**Uniaxial stress of SbAs3 (Pm) as a function of strain along [001] under uniaxial stress**

The aim is the strain along [001] under uniaxial stress at which SbAs3 (Pm) has a uniaxial stress of -2.346 GPa, within 0.200 GPa. Runs with PBEsol in VASP are used to find it. Runs are available only at -1.6, -0.8, +0.8 and +1.6 %.

A first calculation at +0.8 % yields 0.909 GPa. So far the value was too high. The next setting, -1.6 %, lies on the side indicated by the fact that more stretching needs more tensile stress. Its result was -2.231 GPa. This is within the tolerance. The search ends after two runs.